**Matching a wanted defect formation energy within point defects in crystals that contain hafnium**

The defect formation energy of 8 point defects in crystals that contain hafnium is to be calculated with PBE in the unnamed plane-wave code, one candidate at a time, until one meets 13.5 eV within 0.5 eV.

Values of the outward shift of the neighbours from earlier calculations are available for all candidates and appear in the table that follows.

| candidate | crystal structure | defect | mean outward shift of neighbours (Å) |
|---|---|---|---|
| Hf2TiWC4 | C2/m | Ti-on-Hf antisite, cell of 32 atoms | 0.0 |
| Hf2Pd | antifluorite | Pd vacancy, cell of 23 atoms | -0.1 |
| Hf2TiNb3N6 | P3m1 | Ti vacancy, cell of 47 atoms | 0.1 |
| ZrHfAl4C5 | R3m | C vacancy (site 4 of 5), cell of 32 atoms | 0.1 |
| HfTiSi2 | P2_1/m | Ti vacancy, cell of 31 atoms | -0.1 |
| Hf6NiSb2 | P-62m | Sb vacancy, cell of 26 atoms | 0.0 |
| Zr3Hf3N4O6 | Cm | Zr vacancy (site 3 of 3), cell of 31 atoms | 0.1 |
| ZrHfSi2O8 | Pm | Si vacancy (site 2 of 2), cell of 23 atoms | 0.2 |

For point defects in crystals that contain hafnium, earlier results indicate that the defect formation energy is mostly higher where the outward shift of the neighbours is larger, and the search made use of this.

The first candidate is the Zr vacancy in Zr3Hf3N4O6, whose defect formation energy comes out as 12.7 eV. With the result too low, the search moves to the Si vacancy in ZrHfSi2O8, whose outward shift of the neighbours of 0.2 Å is larger, and obtains 13.5 eV. Since this result lies within the tolerance, the crystal is the one sought, and no further candidates were needed.